**Screening crystals of four elements for a target Debye temperature**

The question is which of 11 crystals of four elements has a Debye temperature of 311.66 K, within 10.00 K. The Debye temperature is calculated with MACE-MPA-0 in MACE 0.3.16, one candidate at a time. Earlier calculations give the following volumes per atom for the candidates:

```
candidate	volume per atom (Å³)
NiCuPtMo9 (P4mm)	14.922
La4Te3SO4 (Cm)	22.514
EuRh2SiAs (Cmcm)	18.033
BaHfGa2O6 (P4/mmm)	11.728
LiAgB2O4 (I-4)	8.859
HfTiCrN3 (P3m1)	9.777
Si5GeSnC3 (Cm)	14.707
Co4Ni8PdPt (P2/m)	11.785
Zn2CdHg3Te6 (Cm)	34.385
GaIn3Sb3P (Pm)	32.040
MnFePdSi (F-43m)	12.671
```

A rule of thumb from earlier work on crystals of four elements: where the volume per atom is larger, the Debye temperature is mostly lower. This guides the choice here. For LiAgB2O4, the first one tried, the Debye temperature is 644.03 K. The result is above the target, so I moved to a crystal with a larger volume per atom, namely GaIn3Sb3P (32.040 Å³). That gives 202.04 K. That is too low, so the next candidate should have a smaller volume per atom: La4Te3SO4, with 22.514 Å³. It gives 212.30 K. To bring the value up, the next candidate needs a smaller volume per atom. That is EuRh2SiAs, with 18.033 Å³, which gives 298.93 K. A straight line through the last two results puts the target at a volume per atom of about 17.375 Å³. Of the remaining candidates, NiCuPtMo9 comes nearest (14.922 Å³), and it gives 316.51 K. So this crystal is the one, found after five runs.